This section looks for a crystal among 11 crystals with the Heusler structure whose longitudinal speed of sound is 5.3 km/s, give or take 0.1 km/s. Candidates are calculated one by one with r2SCAN in the unnamed plane-wave code. From earlier calculations, we have the following values of mean nearest-neighbour distance for the candidates.

| candidate | mean nearest-neighbour distance (Å) |
|---|---|
| IrWGe2 | 2.6652 |
| ErYCu2 | 2.9788 |
| TaNb2W | 2.8246 |
| LiSc2Co | 2.7773 |
| Ti2TaW | 2.7807 |
| VRuGe2 | 2.6434 |
| AlFeCo2 | 2.4501 |
| Al2RhRu | 2.5770 |
| TiBeCo2 | 2.4000 |
| GaFeCo2 | 2.4560 |
| InFeCo2 | 2.5721 |

For crystals with the Heusler structure, a larger mean nearest-neighbour distance has mostly gone along with a lower longitudinal speed of sound in earlier results. That trend guides which candidate to try. We begin with VRuGe2, whose longitudinal speed of sound comes out as 4.7 km/s. That is too low, so we turn to a crystal with a smaller mean nearest-neighbour distance: InFeCo2, whose mean nearest-neighbour distance is 2.5721 Å. It gives 5.4 km/s. This crystal fits the target of 5.3 km/s, which ends the search.